Which of 10 crystals of three elements has an effective hole mass of 0.39 mₑ, within 0.03 mₑ? Candidates are calculated one at a time with optB88-vdW using CP2K. Geometries were taken from a PBEsol relaxation done beforehand. For reference, the table gives the band gap of all candidates. The numbers are from earlier calculations.

| candidate | band gap (eV) |
|---|---|
| Zn4Te3Se (P-43m) | 1.0 |
| Li9P2N (R-3m) | 1.2 |
| Si4GeC5 (P3m1) | 1.8 |
| ScInN2 (P-4m2) | 1.3 |
| GaAlAs2 (P-4m2) | 1.0 |
| B2PN (Cm) | 0.4 |
| Al6P5N (P31m) | 1.7 |
| HfSiC2 (P6_3mc) | 1.1 |
| LiNbO2 (P6_3/mmc) | 1.7 |
| Na8Se3S (Pm-3m) | 2.2 |

Earlier results for crystals of three elements show a trend. Those with a larger band gap mostly have a larger effective hole mass. This trend guides the choice of candidates.

1. The search starts with Si4GeC5. The result is 0.58 mₑ.
2. The last result is too high. A smaller band gap should help, so ScInN2 (1.3 eV) is calculated. It gives 1.10 mₑ.
3. This goes against the rule of thumb. ScInN2 moved the result away from the target. Factors other than the band gap play a part. Since the value is too high, B2PN is calculated next, its band gap (0.4 eV) being smaller. The result is 0.39 mₑ.

This crystal reaches 0.39 mₑ within the tolerance. The search stops here.